The share of Li replaced by Na needed for a given Poisson's ratio of LiH (rock salt)

For LiH (rock salt), the task is to find the share of Li replaced by Na at which the Poisson's ratio comes to 0.169, give or take 0.004. The runs were done with PBEsol in VASP 6.6.1. One thing to be aware of is that the setting cannot be varied freely. Runs are possible at 0, 25, 50, 75 and 100 % and at no other values.

I started at 0 %, which gives 0.072. Starting at an extreme setting has a useful consequence here: the value was too low, so every remaining candidate lies on the same side. The next run used 25 % and returned 0.116. A straight line through the last two runs reaches the target at about 55 %. The nearest setting available is 50 %, which gives 0.142. Drawing a straight line through the last two results puts the target at roughly 76 %. The closest setting I could use is 75 %, and it gives 0.160. Moving in the same direction was correct but did not go far enough. At 100 %, further along, the value is 0.170. That is within the tolerance, so the search stops here.